For Dy2TeO2 (I4/mmm), the question was which biaxial strain in the (001) plane would bring the volume per atom to 19.60 Å³, within 0.03 Å³. Runs with PBE in VASP were made to settle it. Calculations were limited to the settings -0.75, 0, +0.75 and +1.5 %.

The search started with a run at 0 %, which gave 19.81 Å³. At this stage the value was too high. It is known that stretching a crystal usually gives it more volume. The search therefore continued with -0.75 %, and the result was 19.62 Å³. This was within the tolerance of the target, and the search ended after two runs.